Adjustment of share of Hf replaced by W to obtain a prescribed formation energy for HfO2 (P2_1/c)

This section describes a search for the share of Hf replaced by W that brings the formation energy of HfO2 (P2_1/c) to −3.489 eV/atom, with a tolerance of 0.100 eV/atom. All runs use PBE in Quantum ESPRESSO. Runs are possible at the following settings only: 0, 25, 50, 75 and 100 %.

At 75 %, a value of −1.986 eV/atom is obtained in the first run. As the value exceeds the target and the direction of change is not yet known, a further run at 100 % is carried out. It yields −1.578 eV/atom. The direction of the last step was incorrect. A run in the opposite direction, at 50 %, gives −2.469 eV/atom. Since the last change brought the value closer but not yet to the target, a run at 0 %, beyond the previous setting, is carried out and yields −3.486 eV/atom. The target is thereby met within the tolerance, so no further runs are made.